The question addressed here is which of 14 films with (100) faces has an ionisation energy of 5.001 eV, within 0.100 eV. The ionisation energy is calculated with PBEsol in the unnamed code for one candidate at a time. As a starting point, the table below collects the band gap of each candidate, as obtained in earlier calculations.

```
candidate       crystal structure                     film  band gap (eV)
La2SbTe3(100)              P4/nmm                    8.8 Å          0.278
InTlS2(100)                I4/mcm                    3.9 Å          1.494
TiO2(100)                  P2_1/c                   14.1 Å          2.276
Mg2InCuS4(100)              I-42m                   14.0 Å          1.056
Sc4AlN5(100)                 I4/m                   13.9 Å          0.412
BaCu2PbO3(100)                  –  13 Å, Pb at the surface          0.904
Li3SbO4(100)               I4/mmm                    8.3 Å          2.081
ZrO2(100)                P4_2/nmc                    9.0 Å          3.022
AlB2PN2(100)                 Imm2                    5.1 Å          0.647
Lu4S5O(100)                    C2                   19.6 Å          2.353
YSc2InN4(100)               I-4m2                    4.6 Å          0.975
Cu2GeS3(100)                 Imm2                    3.7 Å          0.733
Ba2Cu2O3(100)                C2/m                   19.4 Å          1.723
MgZn4S5(100)                 Imm2                    5.7 Å          2.509
```

For films with (100) faces, earlier results indicate that a larger band gap mostly comes with a higher ionisation energy. This relation is used to direct the search. The search opens with BaCu2PbO3(100), for which the ionisation energy comes to 4.434 eV. Since this is too low, a crystal with a larger band gap is taken next: InTlS2(100), with a band gap of 1.494 eV, which gives 5.649 eV. A linear estimate based on the last two results suggests a band gap of about 1.179 eV. Of the remaining crystals, Mg2InCuS4(100) (1.056 eV) lies nearest to this, and its result is 5.015 eV. It follows that this is the crystal being looked for, found after three runs.